Search among single layers for a target ionisation energy

Runs with PBE+D3 in GPAW 26.7.0 are used to find a crystal with an ionisation energy of 7.2 eV, within 0.1 eV. There are 10 single layers to choose from, and they are calculated one at a time. The structures used here come from an earlier relaxation with PBE+D3(BJ).

Previous calculations provide the band gap of all candidates. The table below lists them.

```
candidate  band gap (eV)
CuTe2Cl              0.7
InTe                 1.6
SiP                  2.0
As2Te3               0.7
LiBiCl4              2.9
AuBr                 2.2
GaSe                 2.1
BiSbI6               2.3
As2Se3               0.8
Sb4Te3Se3            0.4
```

The choice of candidates is guided by earlier results. For single layers, those with a larger band gap mostly have a higher ionisation energy.

The first candidate is As2Se3. Its ionisation energy comes out as 4.9 eV.

The value is below the target. The next candidate should have a larger band gap. BiSbI6 has 2.3 eV, and it gives 6.2 eV.

The target is higher than this. A larger band gap is needed. LiBiCl4, with 2.9 eV, yields 7.2 eV.

This is within the tolerance. This crystal is the one sought.